## Adjusting pressure to obtain a given lattice parameter a for LaPb3 (Cu3Au type)

At which pressure does the lattice parameter a of LaPb3 (Cu3Au type) reach 4.8101 Å, within 0.0090 Å? Calculations with r2SCAN+D3(BJ) in GPAW 26.7.0 are used to answer this. Calculations are available at 0, 2, 4 and 8 GPa and at no other settings.

At 8 GPa, the starting point, the result is 4.7287 Å. With the current result too low, the next step follows from the fact that pressure usually shortens the lattice parameters. That step is 4 GPa, and its value is 4.8071 Å. Here the result agrees with the target of 4.8101 Å to within the tolerance, and the search closes after two runs.